# Screening films that contain gallium for a target electron affinity

To find a crystal among 11 films that contain gallium whose electron affinity equals 4.17 eV within 0.04 eV, we calculated the electron affinity candidate by candidate using r2SCAN in VASP. For each candidate, the band gap obtained in earlier calculations is given in the table below.

| candidate | crystal structure | film | band gap (eV) |
|---|---|---|---|
| AlGa2Sb2As(100) | Imm2 | 4.3 Å | 1.074 |
| Ga2InSb3(010) | Imm2 | 13.5 Å | 0.734 |
| GaIn2Sb3(010) | Imm2 | 13.5 Å | 0.525 |
| AlGa2SbAs2(11-20) | P3m1 | 10.3 Å | 0.902 |
| GaAs(11-20) | wurtzite | 6.1 Å | 1.146 |
| GaHgSbTe(11-20) | R3m | 4.4 Å | 1.401 |
| Ga3As2P(100) | I-4m2 | 10.0 Å | 1.079 |
| AlGaIn3P5(11-20) | R3m | 4.0 Å | 2.254 |
| AlGa4Sb2As3(11-20) | R3m | 4.1 Å | 1.697 |
| Ga2PN(11-20) | P3m1 | 3.5 Å | 2.621 |
| Sc2GaN3(100) | Cmc2_1 | 5.4 Å | 1.345 |

The choice of candidates was guided by earlier results for films that contain gallium, in which a larger band gap mostly goes together with a smaller electron affinity. For the first candidate, AlGa2Sb2As(100), we obtain an electron affinity of 4.04 eV. As the value lies below the target, the search continued with AlGa2SbAs2(11-20), which has a smaller band gap of 0.902 eV and gives 4.18 eV. With agreement within the tolerance, this crystal is the one sought, found after two runs.